We search 15 crystals that contain sodium for a crystal with a minimum direct gap of 0.75 eV, accepting deviations up to 0.10 eV. Each candidate is calculated separately with PBE in SIESTA 5.4.2. All calculations start from crystal structures that had been relaxed beforehand with r2SCAN.

The table below gives the known mean atomic mass of all candidates.

```
candidate,structure,mean atomic mass (u)
NaLaHf2O6,I-42m,61.49
Na5AgTe3,P-62m,67.29
NaMnBi,P4/nmm,95.64
Rb5NaSe3,P-62m,76.36
NaBr,Cmcm,51.45
BaNaTiBiO6,F-43m,51.32
NaLaZr2O6,Imm2,44.03
NaAg7O4,R-3m,70.17
NaLaZr2O6,Fm-3m,44.03
NaLuS2,R-3m,65.52
K5NaSe3,P-62m,50.60
NaLiSb2Se4,Pmm2,73.67
NaInW2O8,I-4,52.79
Na3TaO8,I-42m,31.49
Na2Si2O5,Ccc2,20.24
```

Earlier results for crystals that contain sodium show that those with a higher mean atomic mass mostly have a smaller minimum direct gap, and this guides the choice of the next candidate. For NaLiSb2Se4, with which the search opens, the result is 0.32 eV. The result is below the target, so we continue with NaAg7O4, a candidate with a lower mean atomic mass (70.17 u), and obtain 0.64 eV. To raise the value toward the target, a crystal with a lower mean atomic mass is chosen next: Na5AgTe3, at 67.29 u, which gives 0.74 eV. With this value inside the tolerance, the crystal sought has been found, and the search ends after three runs.